A crystal with a chosen bulk modulus from among crystals that contain niobium

We search 16 crystals that contain niobium for one with a bulk modulus of 254 GPa (to within 7 GPa), calculating candidates one by one with PET-OMat-S in UPET 0.3.1. Earlier calculations provide the following formation energies for the candidates.

```
candidate   structure  formation energy (eV/atom)
ZrNbAg2          Amm2                       0.129
TaNbWC3          Imm2                      -0.308
Ta4Nb4P7C        Imm2                      -0.809
HfTiNbN3        P-3m1                      -1.511
TiTa2Nb2N5       R-3m                      -1.095
TaNbSi2          Immm                      -0.262
Nb2CoNi          Pmmm                      -0.090
NbAlC2         P4/mmm                      -0.012
HfNb4C2N3         R3m                      -0.938
Nb4CN2          I-4m2                      -0.819
TaNbP2             Cm                      -0.956
NbVW2Si5           Cm                      -0.259
TaNb2Cr3N6       P31m                      -0.635
TaNbCN           Pma2                      -0.816
ZrNbCN           Pmmm                      -1.081
TiNbGe2          Pmmm                      -0.342
```

In earlier results for crystals that contain niobium, candidates with a higher formation energy were mostly those with a lower bulk modulus. This informs which one we try next.

The first candidate is TiTa2Nb2N5, with a bulk modulus of 279 GPa. To bring the value down, the search moves to a higher formation energy and takes HfNb4C2N3 (-0.938 eV/atom), which gives 269 GPa. By a linear estimate the target lies at a formation energy of about -0.702 eV/atom. TaNb2Cr3N6 (-0.635 eV/atom) is the nearest candidate left and gives 196 GPa. A straight line through the last two results puts the target at a formation energy of about -0.876 eV/atom. The closest remaining candidate is Nb4CN2 (-0.819 eV/atom), which gives 249 GPa. This crystal fits the search, and no further candidates need to be checked.